**Mg3Sb2 (P-3m1): solving for the pressure that yields a given entropy at 298 K**

We want to find the pressure at which Mg3Sb2 (P-3m1) has an entropy at 298 K of 35.69 J/(K·mol of atoms), give or take 0.10 J/(K·mol of atoms). The runs use PBEsol in VASP 6.6.1. You can choose from 0, 1, 2 and 3 GPa. Other settings cannot be run.

The first run, at 0 GPa, gives 37.12 J/(K·mol of atoms).

With the first run at the end of the range already too high, every remaining candidate lies on one side. The workflow picks 2 GPa and obtains 35.70 J/(K·mol of atoms). That is close enough to 35.69 J/(K·mol of atoms), and the search ends after two runs.